Sc2AlInN4 (Imma): finding the pressure that gives the wanted lattice parameter a

For Sc2AlInN4 (Imma), which pressure gives a lattice parameter a of 6.29 Å? A result within 0.01 Å counts. We find out with PBE in SIESTA. Keep the available settings in mind. They are 0, 3, 6 and 9 GPa, and nothing in between.

The first run, at 0 GPa, gives 6.39 Å. With the value too high, we look to what we know: pressure usually shortens the lattice parameters. This points to 3 GPa, which gives 6.36 Å. A straight line through the last two runs reaches the target at about 10.0 GPa. The nearest available setting is 9 GPa. It gives 6.29 Å. This is close enough to the target of 6.29 Å, and we stop after three runs.